Here we have 12 sheets that contain vanadium. We want one whose maximum atomic spin moment is 1.26 μB, give or take 0.03 μB. The runs use PBE in SIESTA, one candidate at a time. Below is the density of states near the Fermi level of each candidate, as found in earlier calculations.

```
candidate  DOS within 0.2 eV of the Fermi level (states/eV per atom)
ZrVSe2S2                                                       0.519
HfVS4                                                          0.471
HfVSe4                                                         0.482
HfVSe2S2                                                       0.452
HfVTe2Se2                                                      0.526
VSnS4                                                          0.436
VWTeSe3                                                        0.426
HfVTe4                                                         0.559
VSnSe4                                                         0.499
NbVS4                                                          0.434
VMoSe4                                                         0.446
ZrHfVSe6                                                       0.538
```

We choose the next candidate with a rule from earlier results. For sheets that contain vanadium, the maximum atomic spin moment is mostly larger when the density of states near the Fermi level is higher.

The search begins with HfVS4, which gives 1.11 μB.

This is too low. So we pick a crystal with a higher density of states near the Fermi level: VSnSe4, with 0.499 states/eV per atom. It gives 1.17 μB.

A linear estimate through the two most recent results gives a density of states near the Fermi level of about 0.541 states/eV per atom. Of the candidates still available, ZrHfVSe6 lies nearest at 0.538 states/eV per atom, and its result is 1.43 μB.

The straight line through the last two results reaches the target at a density of states near the Fermi level of about 0.513 states/eV per atom, and ZrVSe2S2 (0.519 states/eV per atom) is closest among those left. It gives 1.23 μB.

So this is the crystal we were looking for.